**Among films with (100) faces, one with the right minimum direct gap**

The search covers 8 films with (100) faces, looking for one with a minimum direct gap of 1.364 eV, within 0.080 eV. Each candidate is calculated separately with PBE in VASP.

Each candidate's mean nearest-neighbour distance has been calculated before. The values are as follows.

```
candidate,crystal structure,film,mean nearest-neighbour distance (Å)
SnSiO4(100),P2_1,4.6 Å,1.6980
LiBeAs(100),P4/nmm,5.6 Å,2.3574
ScTaO4(100),Cmmm,6.7 Å,1.9028
Te5Se(100),C2,11.7 Å,2.7394
Mg3ZnO4(100),–,"8 Å, Mg at the surface",2.1142
Ta2O5(100),Pmmn,9.7 Å,1.9154
CsNa2BO3(100),Pmmn,8.8 Å,1.9062
Ga2O3(100),C2/m,18.2 Å,1.8881
```

A pattern from earlier results for films with (100) faces helps here: those whose mean nearest-neighbour distance is larger mostly have a minimum direct gap that is smaller.

1. The first candidate is Te5Se(100), with a minimum direct gap of 0.636 eV.
2. The value falls short, which calls for a smaller mean nearest-neighbour distance. Next comes LiBeAs(100), with 2.3574 Å, and it yields 0.725 eV.
3. That is too low, so the next candidate should have a smaller mean nearest-neighbour distance: Mg3ZnO4(100), at 2.1142 Å. It gives 2.710 eV.

The search ends without a match. Going by the results so far and the rule that steered the search, the crystal sought should have a mean nearest-neighbour distance between 2.1142 Å and 2.3574 Å, yet none of the untried candidates falls in that range. The closest result came from LiBeAs(100), at 0.725 eV.